A value of the share of Si replaced by Sn is sought for which Si5GeC4 (I-4) has a lattice parameter c of 4.9992 Å, within 0.0300 Å. The lattice parameter c is calculated with PBE using the unnamed code. No settings other than 0, 40, 60, 80 and 100 % are available for runs.

The first run, at 80 %, gives 5.1477 Å. As the result is too high and a single run does not indicate the direction, a second calculation is performed at 60 %, yielding 5.0145 Å. The target of 4.9992 Å is thus reached within the tolerance, and the search ends here.